Candidates among crystals that contain oxygen with a prescribed minimum direct gap

A crystal with a minimum direct gap of 1.64 eV, to within 0.08 eV, is to be found among 9 crystals that contain oxygen. Each candidate is calculated in turn with revPBE in PySCF. All calculations were performed on structures previously relaxed with PBEsol. For all candidates, the mean atomic mass is known beforehand. The values are listed below.

| candidate | structure | mean atomic mass (u) |
|---|---|---|
| SiO2 | I-42d | 20.0 |
| HfTiPb2O6 | P4/mmm | 73.7 |
| Ba2CaTeO6 | Fm-3m | 53.8 |
| KTi2BiO6 | P4/mmm | 44.0 |
| SrZrO3 | cubic perovskite | 45.4 |
| KCaZrNbO6 | F-43m | 35.9 |
| TiO2 | P3_221 | 26.6 |
| GeO2 | P3_221 | 34.9 |
| KCaNbPbO6 | F-43m | 47.5 |

Among crystals that contain oxygen, a higher mean atomic mass has mostly been found together with a smaller minimum direct gap in earlier results, and the selection was guided accordingly.

1. First, KCaZrNbO6 is calculated, giving a minimum direct gap of 2.36 eV.
2. Since the value is too high, a candidate with a higher mean atomic mass is chosen. SrZrO3 (45.4 u) gives 3.68 eV.
3. The result for SrZrO3 has moved away from the target, against the rule of thumb, so the mean atomic mass is not all that counts. The search is continued. A crystal with a higher mean atomic mass is required, as the last value is too high. HfTiPb2O6, whose mean atomic mass is 73.7 u, yields 1.71 eV.

The target 1.64 eV is thereby met, so this crystal was taken as the one looked for.